Here's the question. At what share of Te replaced by Se does the Poisson's ratio of Cd4HgTe5 (Imm2) reach 0.2836, within 0.0010? We answer it with Stillinger-Weber calculations in LAMMPS. Runs are possible at 40, 60, 80 and 100 %. That's the full list.

The first run is at 60 %, and it gives 0.2907.

The value is too high. To see which way it moves, we need a second run. At 80 % it's 0.2833.

That is within the tolerance. We stop here.

For exactly 0.2836, interpolation between the runs gives about 79.2 %.